Which of 10 crystals of space group Amm2 has a volume per atom of 6.6 Å³, within 0.9 Å³? The volume per atom is calculated with LDA in the unnamed plane-wave code, one candidate at a time. For guidance, the mean atomic mass of each candidate is given here.

| candidate | mean atomic mass (u) |
|---|---|
| BaTaNb2O6 | 60 |
| ScV2CoH6 | 21 |
| YV2CoH6 | 26 |
| TiNbAl4 | 41 |
| La2I3Br3 | 112 |
| GaAl3N4 | 26 |
| La2I3Cl3 | 96 |
| La2I3F3 | 89 |
| Fe3OsB8 | 37 |
| NaAlTe2 | 76 |

Earlier results for crystals of space group Amm2 show that a higher mean atomic mass mostly goes with a larger volume per atom. This guides the choice.

The first run, on BaTaNb2O6, yields 12.6 Å³. The value exceeds the target, which points to a lower mean atomic mass. TiNbAl4, with 41 u, gives 15.3 Å³. Contrary to the rule, the result for TiNbAl4 is further from the target. Other factors besides the mean atomic mass play a part, and the search proceeds. A lower mean atomic mass should lower the result, so ScV2CoH6 (21 u) follows and gives 7.0 Å³. The search ends here. This crystal meets the target of 6.6 Å³.